Using PBE in CP2K 2026.2, we vary the biaxial strain in the (001) plane for TaNbO5 (Pmn2_1) until its band gap comes to 1.93 eV, within 0.02 eV. The crystal structures were relaxed beforehand with PBEsol. The set of possible settings is limited to -3, -1.5, 0, +1.5 and +3 %.

The first run, at 0 %, gives 2.14 eV. Too high so far, and with one point the direction is unknown. The run at −1.5 % gives 2.04 eV. A straight line through the two latest results hits the target at about −3.1 %. The closest setting is −3 %, with a result of 1.93 eV. This result is close enough to 1.93 eV, so we stop here.